Using LDA in GPAW 26.7.0 with local orbitals, the maximum atomic spin moment was computed candidate by candidate to find, among 11 crystals that contain sulfur, one at 0.272 μB within 0.040 μB. The geometries were taken from an earlier relaxation with PBE+D3(BJ).

The density of states near the Fermi level of each candidate, known from earlier calculations, is listed below.

| candidate | DOS within 0.2 eV of the Fermi level (states/eV per atom) |
|---|---|
| VMoS4 (P-6m2) | 0.514 |
| VWSe2S2 (P-6m2) | 0.411 |
| VPtS4 (P2/m) | 0.426 |
| TiVTe2S2 (P3m1) | 0.682 |
| VBiS4 (P-6m2) | 0.898 |
| Re2TeS3 (P3m1) | 0.788 |
| VSeS (P-6m2) | 1.022 |
| VMoTe2S2 (P3m1) | 0.429 |
| VMoSe2S2 (P-6m2) | 0.461 |
| VSn2Se3S3 (P3m1) | 0.276 |
| VWTe2S2 (P3m1) | 0.435 |

The selection relied on a trend observed earlier for crystals that contain sulfur: where the density of states near the Fermi level was higher, the maximum atomic spin moment was mostly smaller. The calculation for VPtS4, the first candidate, yielded 1.003 μB. The result exceeded the target, so a candidate with a higher density of states near the Fermi level was calculated next. For Re2TeS3, with 0.788 states/eV per atom, the result was 0.000 μB. A linear estimate from the last two results indicated a density of states near the Fermi level of about 0.690 states/eV per atom. The nearest remaining candidate, TiVTe2S2 (0.682 states/eV per atom), yielded 0.246 μB. This crystal was accordingly the one sought, and no further candidates were examined after three runs.